## Strain along [11-20] under uniaxial stress required for a target density in TaBiTe4 (P-6m2)

Sought: the strain along [11-20] under uniaxial stress that gives TaBiTe4 (P-6m2) a density of 8.37 g/cm³ ± 0.01 g/cm³. Method: rev-vdW-DF2. Program: VASP. Calculations are available only at -2.25, -1.5, -0.75 and 0 %.

At 0 %, the calculation yields 8.31 g/cm³.

It is known that stretching a crystal usually lowers its density. As the value so far is too low, the search continued with -1.5 %. The result was 8.37 g/cm³. This satisfies the tolerance for the target value 8.37 g/cm³, and the search ends after two runs.